## Finding a crystal with a given ionisation energy among films that contain zinc

Which of 8 films that contain zinc has an ionisation energy of 5.6 eV, within 0.1 eV? We calculated the ionisation energy with PBE in GPAW, one candidate at a time. The structures used here had been relaxed with PBEsol.

The candidates and their band gap, taken from earlier calculations, are given below.

| candidate | crystal structure | film | band gap (eV) |
|---|---|---|---|
| HgZnTe2(11-20) | R3m | 6.7 Å | 1.186 |
| Zn3CdO4(010) | Cm | 8.3 Å | 1.031 |
| ZnCd3HgTe5(010) | Cm | 4.5 Å | 2.074 |
| MgZnS2(11-20) | R3m | 7.8 Å | 2.901 |
| ZnHgS2(11-20) | P3m1 | 3.9 Å | 2.376 |
| Zn3Te2O(10-10) | – | 11 Å, O at the surface | 0.674 |
| MgZnHgTe3(100) | Imm2 | 8.9 Å | 1.396 |
| Zn2CdTe3(100) | I-4m2 | 11.0 Å | 1.545 |

We guided the choice by a trend seen in earlier results for films that contain zinc. Those with a larger band gap mostly show a higher ionisation energy.

The first candidate is Zn2CdTe3(100). Its ionisation energy is 5.1 eV. To raise the result, we chose ZnHgS2(11-20), whose band gap is larger (2.376 eV). This gives 6.0 eV. The linear estimate for the band gap is 2.007 eV. Among those left, ZnCd3HgTe5(010) is closest, at 2.074 eV. Its value is 5.2 eV. The search ended without a match. From the results so far and the search rule, the wanted crystal should have a band gap between 2.074 eV and 2.376 eV. None of the untried candidates lies in this range. The closest result was that of ZnCd3HgTe5(010), with 5.2 eV.